Our goal is a maximum zone-centre phonon frequency without LO shift of 177 cm⁻¹, within 20 cm⁻¹, and the candidates are 11 crystals of two elements. Each is calculated separately with r2SCAN using the unnamed plane-wave code.

Below, the candidates are listed together with their mean atomic mass, which is already known.

```
candidate	mean atomic mass (u)
Ag2O (Pn-3m)	77
WO3 (ReO3 type)	58
TiCu (P4/mmm)	56
TaW2 (I4/mmm)	183
BAs (zinc blende)	43
FePt (P4/mmm)	125
CuO (P4_2/mmc)	40
In3Cu2 (P-3m1)	94
Pt2W (Immm)	191
MoO2 (rutile)	43
VCu (CsCl type)	57
```

Since earlier results for crystals of two elements show that a higher mean atomic mass mostly goes with a lower maximum zone-centre phonon frequency without LO shift, the mean atomic mass of each candidate serves as a guide in choosing which one to try.

The first candidate is WO3, and its maximum zone-centre phonon frequency without LO shift comes out as 577 cm⁻¹.

Because the last value is too high, the next candidate should have a higher mean atomic mass. TaW2, at 183 u, is chosen and yields 213 cm⁻¹.

Being above the target, the result points toward a higher mean atomic mass, so we calculate Pt2W (191 u) and find 188 cm⁻¹.

This crystal is therefore the one the search was looking for.